## Screening crystals that contain iodine for a target volume per atom

Among 10 crystals that contain iodine, one is wanted with a volume per atom of 46.21 Å³, give or take 1.00 Å³. The volume per atom comes from MACE-MPA-0 calculations in MACE 0.3.16, run for one candidate at a time. Each candidate's mean atomic mass is already available, as listed here.

```
candidate           mean atomic mass (u)
K2SnI6 (P2_1/c)                   106.48
Ba2NaIO6 (Fm-3m)                   52.05
CsSnI2Br (P4/mmm)                 117.06
CsCaI3 (Cmcm)                     110.74
Na3Ag3I2O2 (P-4m2)                 67.84
K2ICl (P4/mmm)                     60.14
Li12IBr2Cl9 (C2/m)                 28.71
Ba2I2O (Ibam)                     108.89
K2Na2I2O (I4/mmm)                  56.28
RbCaIBr2 (Pmma)                    82.45
```

Among crystals that contain iodine, a higher mean atomic mass has mostly gone with a larger volume per atom in earlier results. That is a useful guide for picking the next candidate. First up is K2Na2I2O, with a result of 32.08 Å³. To bring the value up, a crystal with a higher mean atomic mass is needed. K2SnI6, with a mean atomic mass of 106.48 u, gives 44.70 Å³. The last two results, joined by a straight line, suggest a mean atomic mass of about 112.49 u. Next is therefore CsCaI3, at 110.74 u, the nearest remaining candidate, giving 46.06 Å³. The result falls within the tolerance, so this crystal is the answer and no more candidates need checking.